## Using the pressure to bring the mean nearest-neighbour distance of Ca2TiSnO6 (P4/mmm) to a wanted value

The task in this exercise is to find the pressure that brings the mean nearest-neighbour distance of Ca2TiSnO6 (P4/mmm) to 2.0555 Å, to within 0.0020 Å, using PBEsol as implemented in Quantum ESPRESSO. Calculations are available only at the following settings: 0, 3, 6, 9 and 12 GPa.

At 6 GPa, the first result is 2.0724 Å. The value so far is too high. Because pressure usually brings the atoms closer together, the next setting should lie on the side this indicates, so we try 12 GPa. It gives 2.0544 Å. That value lies close enough to the target of 2.0555 Å, and the search stops after two runs.